Calculations with r2SCAN in the unnamed code are used to search 11 crystals of space group R3m. The target is a basal-plane product of resistivity and mean free path of 12.604 ×10⁻¹⁶ Ω m², with a tolerance of 0.200 ×10⁻¹⁶ Ω m². One candidate is calculated at a time. The Fermi velocity of each candidate is known from earlier calculations. The values are listed below.

```
candidate  mean Fermi velocity (×10⁵ m/s)
Zr2CN                                4.76
Nb2AlC                               5.22
ZrHfCN                               8.81
WMoGe                                3.76
TiMoN                                4.15
Ti2AlN                               3.80
WMoC                                 6.09
TaMoC2                               3.86
Ti2InN                               2.87
Ti2GaN                               3.68
BaZn2Ni                              4.68
```

Earlier results suggest a rule that holds for crystals of space group R3m. Where the Fermi velocity is higher, the basal-plane product of resistivity and mean free path is mostly smaller. We follow this rule in choosing candidates.

The starting candidate is Ti2GaN. The value obtained is 13.243 ×10⁻¹⁶ Ω m². The value is too high. A higher Fermi velocity is called for, so TaMoC2 comes next (3.86 ×10⁵ m/s). The result is 10.923 ×10⁻¹⁶ Ω m². Too low. We move to a lower Fermi velocity and select WMoGe, with 3.76 ×10⁵ m/s. There the value is 13.600 ×10⁻¹⁶ Ω m². Too high. We move to a higher Fermi velocity and select Ti2AlN, with 3.80 ×10⁵ m/s. There the value is 12.696 ×10⁻¹⁶ Ω m². With this result the target is met. The search ends here.